Searching films with (110) faces for a chosen electron affinity

The aim is to find, among 15 films with (110) faces, a crystal with an electron affinity of 1.74 eV, allowing 0.10 eV. Calculations with HSE06@PBE in GPAW are done for one candidate after another. Before these calculations, the crystal structures had been relaxed with PBE.

For each candidate, the table below lists the band gap obtained in earlier calculations.

| candidate | crystal structure | film | band gap (eV) |
|---|---|---|---|
| Na2BrF(110) | P4/mmm | 11.2 Å | 6.078 |
| NaCl(110) | rock salt | 8.0 Å | 5.586 |
| SiC(110) | zinc blende | 7.8 Å, H-capped | 3.042 |
| MgTe(110) | zinc blende | 4.6 Å | 3.627 |
| ZnBeO2(110) | I-42d | 9.1 Å | 4.409 |
| GaSb(110) | – | 11 Å, Sb at the surface | 0.937 |
| Li2BrCl(110) | P4/mmm | 5.3 Å | 6.457 |
| CdSe(110) | zinc blende | 6.6 Å | 2.201 |
| Cd2TeSe(110) | – | 9 Å, Te at the surface | 1.858 |
| Na4H3F(110) | P4/mmm | 7.2 Å | 4.341 |
| HfSnS4(110) | Imma | 10.4 Å | 1.878 |
| Pb3SeS2(110) | I4/mmm | 6.1 Å | 1.944 |
| LiPN2(110) | I-42d | 8.1 Å | 4.378 |
| GaAs(110) | – | 10 Å, As at the surface | 1.425 |
| SiO2(110) | rutile | 6.0 Å | 6.041 |

For films with (110) faces, earlier results indicate that the electron affinity is mostly smaller where the band gap is larger. This relation helps in choosing which candidate to try.

The search starts with ZnBeO2(110), whose electron affinity is found to be 3.36 eV. This is too high, so a crystal with a larger band gap is chosen next: Li2BrCl(110), with a band gap of 6.457 eV. It gives 1.43 eV. Drawing a straight line through the two most recent results, the target corresponds to a band gap of roughly 6.128 eV. Of the candidates left, Na2BrF(110) (6.078 eV) is nearest, and its result is 1.83 eV. That crystal meets the target within the tolerance, so the search concludes here, having taken three runs.